In this example we search among 11 crystals of space group R3m that contain arsenic. The goal is an estimated Vickers hardness of 3.3 GPa, within 0.1 GPa. We run PET-OMat-S+D3(BJ) calculations in UPET 0.3.1, one candidate after another.

For each candidate, the bulk modulus has been calculated before. These values are collected below.

```
candidate,bulk modulus (GPa)
Ga4In3As7,59
Al3In2SbAs4,60
Al4As3P,76
In7Sb3As4,47
Al2AsP,81
Ga4InSbAs4,59
Al4GaAs4P,74
AlIn3Sb3As,48
GaAlAs2,70
AlGa4As3P2,73
In4As3P,56
```

For crystals of space group R3m that contain arsenic, a higher bulk modulus mostly goes with a higher estimated Vickers hardness. Earlier results show this. It helps us pick the next candidate.

The search starts at AlGa4As3P2. There the estimated Vickers hardness is 6.4 GPa.

The target is lower than this. We move to a crystal with a lower bulk modulus. That is In7Sb3As4, at 47 GPa. The result is 2.9 GPa.

By a straight line through the last two points, the target lies near 50 GPa in bulk modulus. AlIn3Sb3As (48 GPa) is nearest and gives 3.3 GPa.

So this crystal matches the target of 3.3 GPa. We can stop the search now.